## A search among crystals of space group Immm for a given longitudinal speed of sound: progress report

This search covers 13 crystals of space group Immm. The aim is a longitudinal speed of sound of 8.1 km/s, with a tolerance of 0.1 km/s, and the longitudinal speed of sound is computed with SevenNet-l3i5 in SevenNet 0.13.0 for one candidate at a time. Earlier calculations already give the volume per atom for every candidate. These values are collected here.

```
candidate	volume per atom (Å³)
TiSiSn2O8	10.931
Hf3V2N5	10.736
YCr2B6	9.203
Ti2NbWO8	11.604
Zr2HfN3	12.055
LaSc2S3	20.284
Co2Ir	12.049
Hf2TiC3	11.830
Hf2SiSnO8	11.462
Mg4ZnO5	9.754
Zr2VN3	11.235
HfSiSn2O8	11.501
TaNbB4	9.316
```

We let earlier results guide the search. For crystals of space group Immm, those with a larger volume per atom have mostly shown a lower longitudinal speed of sound. The first candidate is TiSiSn2O8, and its longitudinal speed of sound comes out as 7.7 km/s. This falls short of the target. A candidate with a smaller volume per atom is needed, and Mg4ZnO5, with a volume per atom of 9.754 Å³, gives 8.1 km/s. With this value inside the tolerance, the search is complete and this crystal is the answer.